A target substitution energy among arsenic-doped crystals

The target is a substitution energy of 1.46 eV, with a tolerance of 0.05 eV, and the candidates are 9 arsenic-doped crystals. Their substitution energy is calculated one by one with PBE+D3(BJ) in VASP. Earlier calculations give the change in volume per atom for each candidate, as shown in the following table.

| candidate | crystal structure | defect | change in volume (%) |
|---|---|---|---|
| SnSeS | P3m1 | As-doped, cell of 27 atoms | −2.127 |
| TiSnTe2S2 | P3m1 | As-doped, cell of 24 atoms | 1.339 |
| WSeS | P-3m1 | As-doped, +1.5% biaxial strain in the (0001) plane, cell of 24 atoms | −0.602 |
| Sb2Te2Se | P1 | As-doped, cell of 30 atoms | −2.220 |
| W3MoSe4S4 | P3m1 | As-doped, cell of 36 atoms | −0.104 |
| SiS2 | Ibam | As-doped, cell of 36 atoms | 0.185 |
| MoSe2 | R3m | As-doped, −0.75% biaxial strain in the (0001) plane, cell of 36 atoms | −1.876 |
| Sb2Te3 | R-3m | As-doped, cell of 35 atoms | −1.835 |
| BiSb3Te5S | R3m | As-doped, cell of 40 atoms | −1.459 |

The choice was guided by a trend seen in earlier results for arsenic-doped crystals, namely that a larger change in volume per atom mostly comes with a higher substitution energy.

Starting with As-doped BiSb3Te5S, the calculated substitution energy is 0.67 eV.

Since the result lies below the target, the next candidate should have a larger change in volume per atom. This is As-doped SiS2, with 0.185 %, and its calculation gives 2.28 eV.

A straight line through the last two results puts the target at a change in volume per atom of about −0.652 %. Of the remaining candidates, As-doped WSeS comes nearest, with −0.602 %, and it gives 1.96 eV.

The search therefore ends here. Following the guiding rule and the values computed so far, a change in volume per atom between −1.459 % and −0.602 % would be expected for the crystal sought, although no untried candidate falls between these two values. The nearest result, against a target of 1.46 eV, was 1.96 eV for As-doped WSeS.